The effective hole mass of crystals of space group Pmma that contain oxygen and the choice of a candidate

This search covers 11 crystals of space group Pmma that contain oxygen. The target is an effective hole mass of 1.682 mₑ, within 0.090 mₑ, calculated with PBEsol in VASP 6.6.1 for one candidate at a time.

Values of minimum direct gap from prior calculations are available for all candidates:

```
candidate,minimum direct gap (eV)
CaPbO2,1.34
YZrNO2,1.07
HfSnO4,3.03
LuZrNO2,1.13
ZrHfO4,4.37
ZrTiO4,2.20
LaTiNO2,0.72
LuHfNO2,1.21
LaHfNO2,1.27
AlHgNO,1.93
YHfNO2,1.03
```

Within crystals of space group Pmma that contain oxygen, earlier data show that crystals with a larger minimum direct gap mostly also have a larger effective hole mass. This is used to direct the search.

1. The calculation for LaTiNO2, the first candidate, gives an effective hole mass of 0.424 mₑ.
2. As the value is below the target, AlHgNO is tried next, having a larger minimum direct gap (1.93 eV). It yields 1.202 mₑ.
3. A straight line through the last two results puts the target at a minimum direct gap of about 2.68 eV. Of the candidates left, HfSnO4 comes nearest (3.03 eV), and it gives 3.849 mₑ.
4. A linear estimate places the target at a minimum direct gap of about 2.13 eV. Among the remaining candidates, ZrTiO4 is nearest with 2.20 eV, and its result is 1.744 mₑ.

With the target at 1.682 mₑ, this result is close enough, and the search concludes with this crystal.